**Finding a crystal with a given ionisation energy among films that contain potassium**

Which of 11 films that contain potassium has an ionisation energy of 7.2 eV, within 0.1 eV? We calculated the ionisation energy with PBE in Quantum ESPRESSO 7.5, one candidate at a time.

Earlier calculations give the band gap of every candidate. These values are listed below.

```
candidate       crystal structure    film  band gap (eV)
RbKGeF6(11-20)               P3m1   8.8 Å           5.27
K5BrCl4(11-20)               R-3m   9.1 Å           4.04
K2TaAgS4(010)                Fddd  16.9 Å           1.84
K2IBr(110)                 P4/mmm   8.9 Å           3.24
K2TiF6(10-10)               P-3m1   5.0 Å           4.73
KAg3Se2(110)                 C2/m   4.2 Å           2.11
CsKBr2(11-20)                R-3m   9.9 Å           3.79
K2PtF6(10-10)               P-3m1  15.3 Å           2.44
KNaGeF6(110)                F-43m   5.9 Å           5.54
CsKF2(110)                 P4/mmm  11.7 Å           4.48
CsK3Cl4(11-20)               R-3m   9.2 Å           4.29
```

Among films that contain potassium, a larger band gap mostly goes with a higher ionisation energy, according to earlier results. This trend guided the search.

CsK3Cl4(11-20) was calculated first. It gives 5.7 eV.

The result falls short of the target. KNaGeF6(110), with its larger band gap of 5.54 eV, gives 8.3 eV.

A straight line through the last two results puts the target at a band gap of about 5.01 eV. Of the remaining candidates, RbKGeF6(11-20) comes nearest (5.27 eV). It gives 8.0 eV.

A linear estimate places the target near a band gap of 4.55 eV. The closest remaining candidate is CsKF2(110), with 4.48 eV, which gives 5.3 eV.

A straight line through the last two results points to a band gap near 5.04 eV. The nearest candidate left is K2TiF6(10-10) (4.73 eV), and it gives 7.2 eV.

This is the crystal that was sought.